Here the aim was a minimum direct gap of 6.29 eV, within 0.10 eV, among 12 crystals of space group C2. Each candidate was calculated in turn at the PBEsol level in Quantum ESPRESSO 7.5.

Earlier calculations provide the mean nearest-neighbour distance for every candidate, as given below.

```
candidate,mean nearest-neighbour distance (Å)
Si4Ge,2.3599
Ti2CO6,1.5636
AlBN2,1.5571
Cu5Au3O4,1.8817
Si2CO6,1.4840
ScGaSi2O7,1.7041
Li6HS2I,2.1913
Sc2Cu2SeS3,2.3356
Li2TaNbO6,1.9777
ScInSi2O7,1.7177
ScAlSi2O7,1.6962
Zn6Te5Se,2.5518
```

In earlier results for crystals of space group C2, those with a larger mean nearest-neighbour distance were mostly found to have a smaller minimum direct gap, and the candidates were selected accordingly.

1. The first candidate, Li2TaNbO6, gives a minimum direct gap of 3.85 eV.
2. With the value below the target, we turned to Si2CO6, whose mean nearest-neighbour distance is smaller at 1.4840 Å, giving 6.32 eV.

No other candidates were needed, because this crystal meets the target of 6.29 eV within the tolerance.